One of 9 crystals of space group I-42d that contain sulfur is to be found whose Young's modulus is 56 GPa, to within 1 GPa. r2SCAN calculations in VASP treat one candidate at a time.

From earlier calculations, the candidates have the following formation energies:

```
candidate  formation energy (eV/atom)
Cd2TeS                        −0.6597
SnS2                          −0.4305
Mg2TeS                        −1.3266
SiS2                          −0.7554
InAgS2                        −0.5797
Cd2SeS                        −0.7713
AgGaS2                        −0.6388
GeS2                          −0.4067
AlAgS2                        −0.9231
```

Guide: among crystals of space group I-42d that contain sulfur, earlier results link a higher formation energy with a lower Young's modulus in most cases.

First candidate: SiS2, with 53 GPa. The result is below the target. A lower formation energy is needed, so Cd2SeS (−0.7713 eV/atom) comes next and gives 44 GPa. Cd2SeS does not follow the guide, as its result moved away from the target. So more than formation energy matters, and the search continues. To raise the result, the next crystal has a lower formation energy: AlAgS2, −0.9231 eV/atom, giving 56 GPa. The search is over: this is the crystal sought. Total: three runs.